Calculations with PBEsol (VASP 6.6.1) were used to establish which pressure brings the band gap of Mg4As2O9 (P-3) to 1.740 eV, with a tolerance of 0.020 eV. For every crystal, the structure entering these calculations had first been relaxed with PBE. Runs are restricted to 0, 2, 4, 6 and 8 GPa.

The search begins at 2 GPa, where the result is 1.526 eV. One value that is too low does not indicate how the setting should change, so 6 GPa is tried next and gives 1.677 eV. The linear estimate based on the last two runs is about 7.7 GPa. Running at the nearest available setting, 8 GPa, yields 1.750 eV. With this value inside the tolerance, the search is complete.